The task was to find the pressure that brought the lattice parameter a of TiNb4C2N3 (R-3m) to 3.1102 Å, within 0.0010 Å. Calculations were done with PBE in Quantum ESPRESSO. The search was limited to the settings for which runs were possible, namely 0, 2.5, 5 and 7.5 GPa.

The first run, at 0 GPa, gave 3.1184 Å.

The result so far was too high. It is known that pressure usually shortens the lattice parameters, so 2.5 GPa was chosen next and gave 3.1096 Å.

This met the target of 3.1102 Å within the tolerance after two runs in total.

Interpolating between runs, exactly 3.1102 Å would have been reached at about 2.33 GPa.